For NbS3 (P-1), the band gap depends on biaxial strain in the (001) plane. The aim is a value of 0.176 eV, within 0.004 eV. The calculations are done with rev-vdW-DF2 in Quantum ESPRESSO. The settings at which a calculation may be performed are restricted to -0.8, 0, +0.8 and +1.6 %.

The first result is 0.204 eV. It comes from the run at +0.8 %. Too high so far. One point cannot show the trend. The next run is at −0.8 %, and it gives 0.147 eV. A linear estimate from the last two runs points to about +0.01 %. The run at 0 % is the nearest possible. Its value is 0.176 eV. The target is 0.176 eV, and this is within the tolerance. We stop here.